Using PBEsol in GPAW 26.7.0, I searched for the thickness of a film with (001) faces at which HfSi (Pnma) has a mean nearest-neighbour distance of 2.5500 Å, within 0.0008 Å. My runs can be set up at 7.8, 10.4, 13 and 15.6 Å and nowhere else.

I started at 7.8 Å, which gives 2.5390 Å. My first run used a setting at one end of the range, and its value came out too low. That leaves only the settings on one side, so I ran 10.4 Å next. It gives 2.5477 Å. Since the step went the right way but stopped short, I continued to 13 Å, which gives 2.5503 Å. The result meets the target of 2.5500 Å within the tolerance, so the search ends after three runs.